# Selecting from crystals that contain cadmium by their effective electron masses

This section searches 12 crystals that contain cadmium for one with an effective electron mass of 0.18 mₑ, to within 0.01 mₑ. Candidates are calculated one at a time with LDA in GPAW. The crystal structures were not relaxed with the method used for the properties but, in a preceding step, with r2SCAN.

Earlier calculations provide the band gap of each candidate, and the table below summarises them.

```
candidate           band gap (eV)
CsCdAs3O6 (R3)              2.417
MgCd2SeS2 (Imm2)            1.290
Be5CdTe6 (P31m)             2.297
Mg3ZnCd4O8 (P1)             0.709
GaIn3Cd2S8 (C2)             0.779
ZnBeCdHgS4 (Cm)             0.616
ZnCd2SeS2 (Imm2)            0.821
Zn2CdSe3 (P3m1)             0.537
Zn2CdS3 (Cmc2_1)            1.518
AlInCdTe4 (I-4)             1.181
BeCd2SeS2 (Imm2)            1.323
Mg2Cd4Se3S3 (P3m1)          0.802
```

Among crystals that contain cadmium, earlier results show that those with a larger band gap mostly also have a larger effective electron mass. This trend guided the choice of candidates.

Starting with ZnBeCdHgS4, the calculated effective electron mass is 0.12 mₑ.

The value falls short of the target, and the search therefore moves to a larger band gap. For GaIn3Cd2S8, with a band gap of 0.779 eV, the result is 0.18 mₑ.

This value meets the target within the tolerance, so this crystal is the one being looked for.